Which of the crystals that contain gallium reaches the wanted effective electron mass

We searched 11 crystals that contain gallium for one with an effective electron mass of 0.08 mₑ, to within 0.01 mₑ. Candidates were calculated one after the other with PBE+D3(BJ) in VASP. The following table lists the band gap of each candidate, taken from earlier calculations.

```
candidate     structure  band gap (eV)
Ga4Te2SeS            Cm           0.54
Ga2TeSe          P6_3mc           0.34
AlGa9In2Se12       P31m           0.82
Ga4Se3S           P-6m2           0.78
Ga8Te2Se5S           Pm           0.57
Ga8TeSe7           P3m1           0.53
Ga6TeSe2S3           Cm           0.96
Ca3Ga2Cl2O5      I4/mmm           2.58
NbGaO4             P2/m           2.44
GaInSeS          P6_3mc           0.59
AlGaO3              R3m           1.93
```

For crystals that contain gallium, earlier results indicate that the effective electron mass is mostly larger where the band gap is larger. The choice of candidates follows this trend. The first candidate is AlGa9In2Se12, whose effective electron mass comes out as 0.11 mₑ. This is above the target, so we turned to GaInSeS, whose band gap of 0.59 eV is smaller. Its result is 0.12 mₑ. The result for GaInSeS moved away from the target, against the rule of thumb, so the band gap is not all that matters here. The search continues nonetheless. Since the result is too high, we moved to a smaller band gap and calculated Ga2TeSe (0.34 eV), obtaining 0.08 mₑ. This crystal therefore meets the requirement, and no further candidates need to be calculated.